The question here is at which strain along [0001] under uniaxial stress the minimum optical phonon frequency of Cu (hcp) reaches 118.5 cm⁻¹, within 0.8 cm⁻¹. We answer it with PET-MAD-S 1.6 calculations in UPET. The available settings are limited to -1.6, -0.8, 0, +0.8 and +1.6 %.

At 0 %, the first calculation yields 110.0 cm⁻¹. That is too low, and a single run doesn't tell us which way to go, so a second run is made at −1.6 %. It gives 118.7 cm⁻¹. This lies within the tolerance around the target of 118.5 cm⁻¹, and the search stops after two runs.